Worked example: tuning the lattice parameter c of SrHfCuO4 (I4mm) through the pressure

The task in this exercise is to find the pressure that brings the lattice parameter c of SrHfCuO4 (I4mm) to 12.04 Å, to within 0.02 Å, using PET-OMat-S as implemented in UPET. Calculations are available only at the following settings: 0, 2.5, 5, 7.5 and 10 GPa.

A first calculation at 0 GPa returns 12.26 Å. So far the result is too high. We know that pressure usually shortens the lattice parameters. Following that, the next run uses 2.5 GPa and yields 12.15 Å. A straight line through the last two runs reaches the target at about 5.0 GPa. The nearest available setting is 5 GPa, which gives 12.04 Å. We have reached the target of 12.04 Å within the tolerance, so we stop.

For reference, all runs from this exercise are collected here in the order they were carried out.

| pressure (GPa) | c (Å) |
|---|---|
| 0 | 12.26 |
| 2.5 | 12.15 |
| 5 | 12.04 |